Looking through crystals that contain selenium for a given effective hole mass

Among 10 crystals that contain selenium, which one has an effective hole mass of 0.502 mₑ to within 0.050 mₑ? We calculate the effective hole mass with r2SCAN+rVV10 in the unnamed code, taking one candidate at a time. Earlier calculations provide the minimum direct gap of every candidate. These values are collected in the following table.

```
candidate          minimum direct gap (eV)
Sc2Ge2Se5 (P-3m1)                     0.94
Bi2SeO5 (Aem2)                        3.32
Ge4SnTe4Se (R3m)                      0.69
In4Se3S (P3m1)                        0.92
Cu4SeO (P-43m)                        1.39
In8TeSe6S (P3m1)                      0.68
WMo3Te7Se (P3m1)                      0.82
Sb4Se3S3 (P2/m)                       0.30
Ga3InTeSe3 (P3m1)                     0.85
H4SeC7 (Pbca)                         2.68
```

To guide the choice, we rely on earlier results for crystals that contain selenium: in these, a larger minimum direct gap is mostly found together with a larger effective hole mass.

1. Our first calculation is for Sb4Se3S3, and the result is 0.440 mₑ.
2. Since the value is too low, we choose In8TeSe6S, which has a larger minimum direct gap of 0.68 eV. The calculation yields 0.344 mₑ.
3. Contrary to the rule of thumb, In8TeSe6S takes us further from the target. The minimum direct gap evidently does not decide the matter alone, and we continue. To raise the value, the next candidate is In4Se3S, with a larger minimum direct gap, namely 0.92 eV. Its result is 0.250 mₑ.
4. Here the rule of thumb fails, since In4Se3S lies further from the target than before. Other factors besides the minimum direct gap play a part, and the search continues. To raise the value, the next candidate is Cu4SeO, with a larger minimum direct gap, namely 1.39 eV. Its result is 0.487 mₑ.

This value lies within the tolerance of the target, so this crystal is the one we were looking for.